Finding the pressure that gives SiGe3C2 (P3m1) the mean nearest-neighbour distance we want

We want the pressure at which the mean nearest-neighbour distance of SiGe3C2 (P3m1) reaches 2.0032 Å, within 0.0005 Å, and we find it with rVV10 calculations in the unnamed code. Here the calculations cover 0, 0.5, 1 and 2 GPa and no other settings.

We start at 0 GPa and get 2.0075 Å. Right now we are too high. Here the physics helps: pressure usually brings the atoms closer together. That points us to 0.5 GPa, which gives 2.0052 Å.

If we draw a straight line through the last two points, it reaches the target near 0.93 GPa. We run the closest available setting, 1 GPa, and get 2.0029 Å. We are within the tolerance now, so we can stop. In total it takes three runs.